**Finding the thickness of a film with (001) faces that gives NaF (rock salt) the wanted minimum direct gap**

We want to find the thickness of a film with (001) faces at which NaF (rock salt) has a minimum direct gap of 6.494 eV, within 0.005 eV. The runs are done with SCAN in VASP 6.6.1. The crystal structures had been relaxed with PBEsol before these calculations. Keep in mind that calculations are available only at 6.9, 9.3, 11.6 and 13.9 Å, so the answer has to be one of these settings.

At 9.3 Å, the first calculation yields 6.550 eV. The value is above the target. With only one point we cannot yet tell the direction, so we try 13.9 Å, which gives 6.589 eV. We moved away from the target, so the next run is at 6.9 Å, in the opposite direction. It gives 6.496 eV. The target is met within the tolerance, and the search is complete.